At which strain along [001] under uniaxial stress does the mean nearest-neighbour distance of AlGa3PN3 (Cm) reach 1.986 Å, within 0.001 Å? This is answered with PBEsol calculations in VASP 6.6.1. The calculations are limited to -3, -2, -1 and 0 %, and no other settings are possible.

Run 1 is at -1 %. It gives 1.992 Å.

Current value: too high. Because stretching a crystal usually moves its atoms apart, the search moves toward -3 %. Result: 1.986 Å. This is within the tolerance, so the search stops here.